Calculations with r2SCAN in VASP 6.6.1 were run on 9 crystals of space group P2_1/m, one at a time, to find one whose band gap reached 3.716 eV within 0.100 eV. The calculations started from structures already relaxed with PBEsol.

Listed below is the mean atomic mass of each candidate, known in advance.

| candidate | mean atomic mass (u) |
|---|---|
| Pt2SiGe | 123 |
| Si2CN4 | 18 |
| InAg2Sn | 112 |
| NaHO | 13 |
| Ni2SiGe | 55 |
| LaScO3 | 46 |
| TaNbO5 | 51 |
| YInN2 | 58 |
| Pd2SiGe | 78 |

The next candidate was chosen using earlier results for crystals of space group P2_1/m, in which a higher mean atomic mass mostly came with a smaller band gap. The search began with Pd2SiGe. Result: 0.000 eV. Since the value was too low, the next candidate needed a lower mean atomic mass. Si2CN4, at 18 u, was run and gave 2.417 eV. Result too low. Moved to a lower mean atomic mass with NaHO (13 u): 3.675 eV. That matched the target of 3.716 eV within the tolerance, and the search among crystals stopped here.